Biaxial strain in the (110) plane as a means of fixing the strain normal to the plane of AlPd (CsCl type)

The question is at which biaxial strain in the (110) plane the strain normal to the plane of AlPd (CsCl type) comes to 0.97 % to within 0.09 %. It is answered by calculations with MACE-MPA-0 in MACE. No setting other than -1, -0.5, +0.5 and +1 % can be used in the runs.

The first run is made at +0.5 % and gives -0.46 %. At this stage the result is too low, and a crystal that is stretched in a plane usually gets thinner across it. Setting -0.5 % is therefore run next. It gives 0.47 %. Estimate (straight line through the last two runs): about -1.04 %. Next run at -1 %, nearest available. Result: 0.96 %. At -1 %, with 0.96 %, the target is met. The search took three runs.